Objective: identify which of 9 crystals that contain gallium has a shear modulus of 133.83 GPa, within 2.00 GPa. The shear modulus is calculated with PET-MAD-S 1.6 in UPET 0.3.1, one candidate at a time.

Volume per atom for each candidate, from earlier calculations:

| candidate | volume per atom (Å³) |
|---|---|
| Al2GaAsP2 (I-4m2) | 21.199 |
| Ga2In3SbAsP3 (Pm) | 25.713 |
| GaInAsP (P3m1) | 24.284 |
| AlGa2In3P6 (Cm) | 22.929 |
| Sc2GaN3 (Immm) | 10.756 |
| Ga2PN (Pmc2_1) | 15.382 |
| Y6AlGaCd2S14 (P3) | 21.336 |
| AlGaAu (R-3m) | 18.527 |
| GaInBiSb (P3m1) | 33.589 |

For crystals that contain gallium, earlier results show that those with a larger volume per atom mostly have a lower shear modulus. The next candidate is chosen on this basis. First run: Al2GaAsP2, giving 45.46 GPa. To raise the value, a crystal with a smaller volume per atom is taken: Sc2GaN3, at 10.756 Å³. Its result is 132.72 GPa. This crystal satisfies the requirement, so no further candidates are checked. Total: two runs.